Which of the crystals of space group P1 has the wanted band gap

Here is how I searched 12 crystals of space group P1 for a band gap of 3.58 eV, within 0.10 eV. The runs used PBE in VASP, one candidate at a time.

From earlier calculations, the candidates have the following volumes per atom.

| candidate | volume per atom (Å³) |
|---|---|
| TaNbAl2N4O2 | 16.558 |
| GaInAs2 | 26.581 |
| In5BAs4P2 | 26.591 |
| Mg3ZnSi4N8 | 10.767 |
| Ba3SrIn4O10 | 17.346 |
| Li2Al2SiGe3O12 | 10.789 |
| GeSnSb4Te8 | 34.968 |
| TaNb3As3P | 17.253 |
| Ni2PtRuSi2Ge2 | 14.167 |
| Mg2WMoH4O10 | 12.303 |
| Al3In5O12 | 10.896 |
| Al3GaIn2P2N4 | 15.162 |

Among crystals of space group P1, a larger volume per atom mostly goes with a smaller band gap. That guides the choice here.

The first candidate was TaNb3As3P. Its band gap came out at 0.00 eV. Too low. Next was Mg3ZnSi4N8, with a smaller volume per atom of 10.767 Å³. The result was 3.60 eV. That matches 3.58 eV within the tolerance. This is the one. It took two runs.